Which biaxial strain in the (001) plane brings the minimum direct gap of GeSnO4 (P2_1/c) to 0.84 eV, within 0.01 eV? PBE calculations in the unnamed code give the answer. We can run at -0.8, 0, +0.8 and +1.6 % only.

First run at 0 %: 0.77 eV. That is too low, and one run does not show which way to go, so a second run follows at -0.8 %: 0.84 eV. This meets the target of 0.84 eV within tolerance, and no further runs are needed.